**Tuning Ca2TaBiO6 (P2_1/c) to a set lattice parameter b through the pressure**

Search for Ca2TaBiO6 (P2_1/c): at what pressure is the lattice parameter b equal to 5.3422 Å, within 0.0100 Å? Each run is a PBEsol calculation in VASP 6.6.1. Runs are available only at 0, 4, 8 and 16 GPa.

The first run is at 0 GPa. It gives 5.4310 Å. The value is too high, and pressure usually shortens the lattice parameters. So 8 GPa comes next. It gives 5.3408 Å. This is within the tolerance. The search ends.